**Finding the biaxial strain in the (001) plane that gives SnPbO3 (Amm2) a chosen minimum direct gap**

For SnPbO3 (Amm2), I searched for the biaxial strain in the (001) plane that gives a minimum direct gap of 2.809 eV within 0.010 eV, using calculations with LDA in GPAW. Runs were possible only at -3.6, -2.4, -1.2 and 0 %, so I had to choose from these values.

At 0 %, where I began, the value came out as 2.705 eV. The starting setting was already at the limit of the range, and the value was too low, so only one direction was left to search. The run with −2.4 % gave 2.892 eV. From a linear estimate based on the last two runs, the target should be at about −1.3 %. I ran the closest available setting, −1.2 %, and got 2.806 eV. Since this lies within the tolerance, I took it as the final result and stopped.